At which biaxial strain in the (111) plane does the volume per atom of Fe3Ni (Cu3Au type) reach 10.02 Å³, within 0.03 Å³? I answer this question with PET-OMat-S calculations in UPET. I can only run the calculation at the following settings: -3.6, -2.4, -1.2 and 0 %.

My first run is at 0 %. The result is 10.45 Å³. My result is too high at this point. Since stretching a crystal usually gives it more volume, the next setting should be −2.4 %. It gives 10.03 Å³. This result lies within the tolerance of the target value, so no further run is needed.